# Progress on matching a set electronic permittivity among crystals that contain strontium

Our aim was to identify, among 9 crystals that contain strontium, a crystal with an electronic permittivity of 4.9 to within 0.1. Each candidate's electronic permittivity was calculated in turn with PBEsol in VASP 6.6.1.

As a starting point, the band gap of each candidate, obtained in earlier calculations, is given in the table below.

```
candidate          band gap (eV)
SrTiSnPbO6 (P4mm)          1.733
Sr2TiSnO6 (Fm-3m)          3.159
SrBiAsO6 (P312)            1.651
SrCO3 (R-3c)               4.691
SrMgC4 (Cmmm)              1.709
Sr6HfO8 (Fm-3m)            3.642
Sr2NCl (R-3m)              1.774
SrCaTi2O6 (R3)             3.614
BaSrC4S4N4 (C2)            3.687
```

The selection was guided by the trend seen earlier for crystals that contain strontium, in which a larger band gap mostly comes with a lower electronic permittivity.

We began with SrTiSnPbO6 and obtained an electronic permittivity of 5.9. This is too high, so we turned next to a crystal with a larger band gap, namely Sr2TiSnO6, whose band gap is 3.159 eV. It gave 4.9. This brought the search to an end after two runs: Sr2TiSnO6 gives 4.9, as close to 4.9 as required.